# Search among crystals of three elements for a target transverse speed of sound

Which of 11 crystals of three elements has a transverse speed of sound of 1.7 km/s, within 0.1 km/s? The transverse speed of sound is calculated with PBEsol in the unnamed code, one candidate at a time. Candidates listed with their known mean atomic mass:

```
candidate         mean atomic mass (u)
Ge3Se5O (P1)                        70
Al2GaN3 (Cmc2_1)                    28
SiGe2Sn (Pmm2)                      73
Rb2SnCl6 (Fm-3m)                    56
ZrSi3O8 (Cmmm)                      25
CoAuSn4 (P4/mmm)                   122
TiSnO4 (Cmmm)                       38
Sc3InN4 (Pm-3m)                     38
Ti2AlRu (P4/mmm)                    56
ScTa3O9 (Pnma)                      56
SrCaO2 (P4/mmm)                     40
```

Within crystals of three elements, earlier data link a higher mean atomic mass with a lower transverse speed of sound in most cases. This guides the choice, and the rule is not applied beyond crystals of three elements.

1. Starting with TiSnO4, the calculated transverse speed of sound is 4.2 km/s.
2. The next candidate, SiGe2Sn, has a higher mean atomic mass of 73 u and gives 2.9 km/s.
3. Too high: the search moves to a higher mean atomic mass, choosing CoAuSn4 (122 u). The result is 1.6 km/s.

This matches the target of 1.7 km/s within the tolerance, so the crystal is the one looked for.